### Determination of the biaxial strain in the (001) plane that gives Al2SnO5 (P-1) a prescribed strain normal to the plane

This entry determines the biaxial strain in the (001) plane at which Al2SnO5 (P-1) attains a strain normal to the plane of 1.437 %, within a tolerance of 0.100 %. The calculations use PBE and were run in VASP. Calculations can be performed only at the following settings: -1.6, -0.8, +0.8 and +1.6 %.

The search begins at +0.8 %, where the value obtained is −0.674 %. At this stage the result is too low. It is known that a crystal that is stretched in a plane usually gets thinner across it, and the search therefore moves to −1.6 %, where the value is 1.368 %. This value lies within the tolerance, so no further runs are needed.